The search covers 16 films with (110) faces, with an ionisation energy of 4.46 eV, within 0.20 eV, as the aim. One candidate at a time is calculated with PBEsol in the unnamed code. The table below lists the band gap of every candidate, taken from earlier calculations.

```
candidate        crystal structure             film  band gap (eV)
Cs2PtBr6(110)                Fm-3m           15.0 Å          1.308
Ga2GeTe(110)                 I-42d           12.6 Å          0.506
GaPO4(110)                  C222_1            5.0 Å          4.455
Ca2Ti2MnO8(110)               C2/m           15.6 Å          1.749
Ga2AsP(110)                  I-42d           13.7 Å          0.738
AgGaS2(110)                  I-42d            6.0 Å          1.800
TiO2(110)                     Pbcn            3.5 Å          3.205
Cu2SiS3(110)                Cmc2_1           10.9 Å          1.040
CdSn4Se5(110)                 I4/m           13.2 Å          0.327
SiO2(110)                   C222_1            4.3 Å          5.531
CdSiP2(110)                  I-42d            6.0 Å          0.563
ZrTiO4(110)                   C2/m            7.4 Å          3.292
YTaO4(110)                    C2/c           14.2 Å          3.880
LiCl(110)                rock salt           19.7 Å          5.204
Mg3Zn2O5(110)               I4/mmm            4.2 Å          2.168
C(110)                     diamond  3.8 Å, H-capped          2.775
```

The choice is guided by earlier results for films with (110) faces, in which the ionisation energy is mostly higher where the band gap is larger.

The search starts with ZrTiO4(110), which gives 7.14 eV.

Since the result lies above the target, the next candidate should have a smaller band gap. The choice is CdSn4Se5(110) (0.327 eV), giving 4.18 eV.

A straight line through the two latest results suggests a band gap near 0.607 eV. The remaining crystal closest to it is CdSiP2(110) (0.563 eV), with a result of 5.39 eV.

Since the result is too high, Ga2GeTe(110) is taken next, with its smaller band gap of 0.506 eV. It gives 4.58 eV.

The crystal sought is thus found, its value meeting the target of 4.46 eV within the tolerance.